### A crystal with a chosen Young's modulus among crystals of space group R3m

To identify which of 13 crystals of space group R3m has a Young's modulus of 26 GPa within 6 GPa, we calculate the candidates one at a time with PET-OMAD-S in UPET.

We collect the mean nearest-neighbour distance of the candidates, taken from earlier calculations, in the following table.

| candidate | mean nearest-neighbour distance (Å) |
|---|---|
| Ga7Sb4As3 | 2.52 |
| MgTe | 2.79 |
| NbVC2 | 1.97 |
| ZrHfRu2Sb2 | 2.70 |
| Li4Au2SnPb | 2.77 |
| Ti3Ta2Nb2N7 | 2.14 |
| Si5Ge4Sn | 2.41 |
| AlInB2N4 | 1.68 |
| Zn2Hg3Te3Se2 | 2.62 |
| Ga2In2Sb3As | 2.64 |
| LaTlAsCl | 2.96 |
| In2SbAs | 2.69 |
| AlCdPS | 2.36 |

In earlier results for crystals of space group R3m, the Young's modulus is mostly lower where the mean nearest-neighbour distance is larger. This guides which candidate we examine next.

We start with AlCdPS, whose Young's modulus comes out at 78 GPa.

This is too high, so we turn to a crystal with a larger mean nearest-neighbour distance: Ga7Sb4As3, with 2.52 Å, gives 77 GPa.

To bring the value down, we select ZrHfRu2Sb2, whose mean nearest-neighbour distance of 2.70 Å is larger, and obtain 73 GPa.

The value exceeds the target, and we choose MgTe, whose mean nearest-neighbour distance is larger at 2.79 Å. It gives 29 GPa.

With this result, the search finds the crystal that matches the target of 26 GPa.